Selecting from crystals that contain mercury by formation energy

This search covers 10 crystals that contain mercury. It seeks a formation energy of -0.294 eV/atom (tolerance 0.070 eV/atom) and calculates it with PBE+U in VASP 6.6.1 for one candidate at a time. Candidates and their volume per atom, known from earlier calculations:

| candidate | volume per atom (Å³) |
|---|---|
| CrHgO2 (Pnma) | 14.4 |
| Eu2NiHg10 (I4/mmm) | 26.6 |
| Co3HgOF6 (Cmc2_1) | 12.4 |
| Eu2AlHg6 (C2/m) | 27.3 |
| Eu2CuHg8 (P4/mmm) | 26.7 |
| NiHgF4 (P2_1/c) | 14.4 |
| Co5HgO8 (F-43m) | 10.4 |
| NiHg2F6 (P4_2/mnm) | 15.3 |
| MnHg2F4 (Pbam) | 17.7 |
| Gd2HgSi3 (P6/mmm) | 21.1 |

Earlier results for crystals that contain mercury show that those with a larger volume per atom mostly have a higher formation energy. This guides the choice here. Co5HgO8 is run first and yields -1.211 eV/atom. The result falls short, so the search moves to a larger volume per atom: MnHg2F4 (17.7 Å³) yields -2.035 eV/atom. MnHg2F4 goes the wrong way despite its volume per atom. Other factors count too, and the search continues. To bring the value up, Eu2AlHg6 follows, whose volume per atom of 27.3 Å³ is larger. Result: -0.293 eV/atom. That matches the target of -0.294 eV/atom, so this is the crystal sought. The search ends after three runs.